Target: a volume per atom of 11.008 Å³ for Si5GeC6 (P31m), tolerance 0.010 Å³. Variable: biaxial strain in the (10-10) plane. Calculations: PBE in GPAW 26.7.0. Runs are available only at the following settings: -0.5, 0, +0.5 and +1 %.

The first run, at +0.5 %, gives 10.916 Å³.

Status: too low. Because stretching a crystal usually gives it more volume, the search moves to +1 %, which yields 11.009 Å³.

The result meets the target of 11.008 Å³ within tolerance. The search ends after two runs.